**The share of Ti replaced by Cr that gives TiN (rock salt) a chosen maximum atomic spin moment**

At which share of Ti replaced by Cr does the maximum atomic spin moment of TiN (rock salt) reach 2.33 μB? A deviation of 0.01 μB is allowed. The runs use HSE06 in the unnamed code. The settings at which a calculation may be performed are restricted to 25, 50, 75 and 100 %.

Start at 25 %. The result is 2.29 μB. An end setting was tried first, and the value was too low. The remaining settings all lie on one side of it. Next comes 50 %, which gives 2.36 μB. The available settings cannot reach 2.33 μB. The target lies between the results of the neighbours 25 % and 50 %. Each result is outside the tolerance. The nearer one belongs to 50 %: 2.36 μB. On a straight line, the target would be reached at about 39 %.